The goal is the biaxial strain in the (001) plane at which Al6CoRhRu4 (P4mm) has a density of 7.53 g/cm³, to within 0.01 g/cm³. Each run uses PET-OMat-S in UPET 0.3.1. Only 0, +0.75, +1.5 and +2.25 % are open to calculation.

At 0 %, the result is 7.60 g/cm³. The value so far is too high. Since stretching a crystal usually lowers its density, the next setting is +0.75 %. It gives 7.54 g/cm³. The target is 7.53 g/cm³, and this result lies within the tolerance. We stop here.